## The thickness of a hydrogen-capped film with (10-10) faces that gives SiGe (wurtzite) a chosen minimum direct gap

The search varies the thickness of a hydrogen-capped film with (10-10) faces until the minimum direct gap of SiGe (wurtzite) matches 1.062 eV within 0.020 eV, using r2SCAN in VASP. Runs are possible at 6.8, 10.2, 13.6 and 16.9 Å only.

Starting at 16.9 Å, the calculation gives 0.853 eV.

The first result, from a setting at the end of the range, lies below the target. The remaining settings all lie on one side, and the search picks 10.2 Å from them. This run returns 1.052 eV. With this result inside the tolerance, the search concludes after two runs.